## Which of the crystals that contain cadmium has the desired Debye temperature?

Our goal is a Debye temperature of 191.8 K, within 7.0 K, and the candidates are 12 crystals that contain cadmium. Each is calculated separately with LDA using VASP 6.6.1. Before the search begins, it helps to recall the mean nearest-neighbour distance of each candidate, which earlier calculations have already provided. These values are given in the following table.

```
candidate     structure  mean nearest-neighbour distance (Å)
Cd4Te2SeS          Pmm2                               2.6121
Cd2Si      antifluorite                               2.7302
Zn3CdSe3S           R3m                               2.3831
Cd4TeSe3          P-43m                               2.6381
CdS         zinc blende                               2.4998
Mg2CdO3           P-3m1                               2.1330
ZnCdO2             P3m1                               1.9937
CdAg             P4/mmm                               2.8594
Al2Cd         CdI2 type                               2.8462
ZnCd3Te4          P-43m                               2.6791
Cd4Te3S            Pmm2                               2.6450
MgZn2CdO4         P-4m2                               1.9810
```

Since earlier results for crystals that contain cadmium show that a larger mean nearest-neighbour distance mostly goes with a lower Debye temperature, the mean nearest-neighbour distance of each candidate serves as a guide in choosing which one to try.

We start with MgZn2CdO4, for which the calculation gives 350.6 K.

That result is too high, so a crystal with a larger mean nearest-neighbour distance comes next: Zn3CdSe3S, whose mean nearest-neighbour distance is 2.3831 Å. It gives 263.3 K.

Drawing a straight line through the two latest results, we expect the target near a mean nearest-neighbour distance of 2.7124 Å. The closest remaining candidate is Cd2Si (2.7302 Å), which yields 196.0 K.

Because this result meets the target of 191.8 K within the tolerance, this crystal is the one the search was after.